The search covers 12 crystals of three elements, looking for an elastic constant C11 of 251 GPa within 10 GPa, and each candidate is calculated individually with SevenNet-l3i5 in SevenNet.

From earlier calculations, the mean nearest-neighbour distance of each candidate is already known:

```
candidate     structure  mean nearest-neighbour distance (Å)
Co3Ni2Pd5          P3m1                               2.5659
Sc2TeO2          I4/mmm                               2.3638
HfGe3Sn4           P3m1                               2.6415
MgZn4S5             R3m                               2.3659
Ga2InN3          P6_3mc                               1.9927
CdSiAs2           I-42d                               2.4655
SmB5C              P4mm                               1.8032
Zr7NbC4             R3m                               2.2532
MnCdO2             R-3m                               2.2906
Mn3Co2Ni         P4/mmm                               2.4944
ErZnPb     half-Heusler                               2.8770
HfW2C3            P-3m1                               2.1981
```

For crystals of three elements, earlier results show that the elastic constant C11 is mostly lower where the mean nearest-neighbour distance is larger, so the search follows that trend.

First up is MgZn4S5, with a result of 109 GPa. The value falls short, so the next choice is Ga2InN3, whose mean nearest-neighbour distance of 1.9927 Å is smaller. Its result is 251 GPa. Since this meets the target value 251 GPa, the search is finished.